# The elastic constant C12 across crystals that contain antimony: a search for a set value

Which of 11 crystals that contain antimony has an elastic constant C12 of 80.4 GPa, within 2.0 GPa, is determined by calculating the elastic constant C12 of one candidate at a time with PET-OMAD-S in UPET. Values of volume per atom for the candidates, as obtained in earlier calculations, are collected below.

```
candidate     structure  volume per atom (Å³)
AlGa3Sb4          P-4m2                28.669
In4BSb4As           R3m                29.806
Al3Ga2In2Sb7      I-4m2                30.413
Ga2BSbAs2         I-4m2                20.998
AlBSbP              R3m                19.204
Na3SbSe4          I-43m                25.377
Ba2TiSbS6         P-3m1                23.942
Li2PtSb           F-43m                15.467
In8SbAs4P3          R3m                27.890
Ga5BSb2N4          P3m1                14.900
In3CuSb2S2        P-4m2                26.993
```

Earlier results show that for crystals that contain antimony the elastic constant C12 is mostly lower when the volume per atom is larger. The choice of candidates follows this trend.

1. The search begins with Ba2TiSbS6, which gives 26.9 GPa.
2. As the result lies below the target, Ga5BSb2N4 is chosen next for its smaller volume per atom of 14.900 Å³. It yields 91.3 GPa.
3. The last two results, taken on a straight line, reach the target at a volume per atom of approximately 16.430 Å³. The candidate closest to this value is Li2PtSb (15.467 Å³), for which the result is 79.7 GPa.

The value is within the tolerance of the target, so this is the crystal that was looked for, and three runs were needed.